## Solution sheet: thickness of a film with (11-20) faces and the minimum direct gap of Zn4TeSe2S (P3m1)

We look for the thickness of a film with (11-20) faces that brings the minimum direct gap of Zn4TeSe2S (P3m1) to 3.217 eV. A deviation of 0.060 eV is allowed. The method is r2SCAN+rVV10, in VASP 6.6.1. Relaxation of the structures was done earlier, with PBE. The choice of setting is limited to 4.1, 6.1, 8.2 and 10.2 Å.

First run: 8.2 Å. Result: 2.309 eV.
Too low. One point cannot show the direction. We try 6.1 Å and get 2.522 eV.
Right direction, not far enough. We continue to 4.1 Å and get 3.191 eV.
This meets the target 3.217 eV. No further runs are needed.

All runs described above are listed here in order.

| thickness (Å) | minimum direct gap (eV) |
|---|---|
| 8.2 | 2.309 |
| 6.1 | 2.522 |
| 4.1 | 3.191 |